The mean nearest-neighbour distance of W2Te3S (single layer) is to be brought to 2.5456 Å, within 0.0010 Å, by choosing the biaxial strain in its plane. PBEsol calculations in GPAW 26.7.0 are used. The possible settings are -1.5, 0, +1.5 and +3 %. Values between them were not calculated.

A first calculation at 0 % yields 2.5524 Å. The last result was too high. In general, stretching a crystal usually moves its atoms apart. This led to −1.5 % as the next setting, with a result of 2.5453 Å. The value is within the tolerance of the target, so the search stopped.